The question here is at which biaxial strain in the (001) plane the mean nearest-neighbour distance of HgSe (zinc blende) reaches 2.6581 Å, within 0.0005 Å. We answer it with PBEsol calculations in VASP 6.6.1. The available settings are limited to -0.75, 0, +0.75 and +1.5 %.

Our first try is at 0 %, which gives 2.6613 Å.

Our current value is too high, and stretching a crystal usually moves its atoms apart. The search therefore moves to -0.75 %, which gives 2.6582 Å.

The result falls within the tolerance, so the search is finished after two runs.